### Finding the biaxial strain in the (001) plane at which PbF2 (Pnma) reaches a given maximum zone-centre phonon frequency without LO shift

The question is at which biaxial strain in the (001) plane the maximum zone-centre phonon frequency without LO shift of PbF2 (Pnma) reaches 347 cm⁻¹, within 1 cm⁻¹. I answered it with PBEsol calculations in VASP. The setup allows runs at 0, +1.2, +2.4 and +3.6 % and at no other settings.

The first run, at 0 %, gives 350 cm⁻¹. With the first run at the limit of the range giving a value that was too high, every remaining setting lies on one side of it. Next in line was +1.2 %, which gave 347 cm⁻¹. This lies within the tolerance of the target, which ends the search.